The search looks among 11 crystals with the zinc-blende structure for one with a minimum direct gap of 3.9 eV, to within 0.1 eV. Candidates are calculated one after the other with WC in FLEUR. The calculations start from structures that had already been relaxed with PBE. Below, each candidate is listed with its mean atomic mass, which is known beforehand.

\begin{tabular}{lr}
\hline
candidate & mean atomic mass (u) \\
\hline
AlN & 20.5 \\
AgCl & 71.7 \\
SiC & 20.0 \\
RbF & 52.2 \\
BP & 20.9 \\
ZnS & 48.7 \\
CuI & 95.2 \\
AlP & 29.0 \\
GaP & 50.3 \\
AlAs & 51.0 \\
TiC & 29.9 \\
\hline
\end{tabular}

Earlier results for crystals with the zinc-blende structure show that those with a higher mean atomic mass mostly have a smaller minimum direct gap. This guides the choice of the next candidate.

For the first candidate, ZnS, the result is 1.8 eV. Too low, so AlN is tried next, with a lower mean atomic mass of 20.5 u. Its result is 3.9 eV. Since the value is within the tolerance, this crystal is the answer, and no further crystals need to be checked.